At which strain along [001] under uniaxial stress does MgSc4ZnO8 (F-43m) have a mean nearest-neighbour distance of 2.0599 Å, within 0.0007 Å? This is determined with rigid-ion Morse calculations in LAMMPS 22 Jul 2025. The available settings are limited to -2.4, -1.2, 0, +1.2 and +2.4 %. No other values can be run.

Run 1 is at 0 %: 2.0570 Å. The value is too low. Since stretching a crystal usually moves its atoms apart, the next run uses +1.2 %, which gives 2.0597 Å. The target is met within the tolerance, which ends the search.